The aim is to find the thickness of a film with (001) faces at which TiO2 (Pnma) has a band gap of 3.039 eV, to within 0.007 eV. Calculations use r2SCAN in GPAW. Runs are possible only at 4.5, 9, 13.5 and 18 Å.

At 13.5 Å, the first run gives 3.017 eV.

Too low. A second run at 18 Å is needed to see the trend. It gives 3.035 eV. That is close enough to 3.039 eV. No further runs are needed.